This search determined the pressure at which the volume per atom of CF4 (C2/c) equalled 11.310 Å³ within 0.200 Å³, using HSE06+D3 in VASP. Only the settings 0, 2, 4, 6 and 8 GPa were open to calculation.

Starting at 0 GPa, the calculation returned 13.418 Å³. It was known that pressure lowers the volume per atom. As the value was too high, 4 GPa was chosen next, and it gave 10.489 Å³. From the last two runs, a linear estimate placed the target at roughly 2.9 GPa. The nearest setting available was 2 GPa, which gave 11.342 Å³. This was within the tolerance, and the search ended.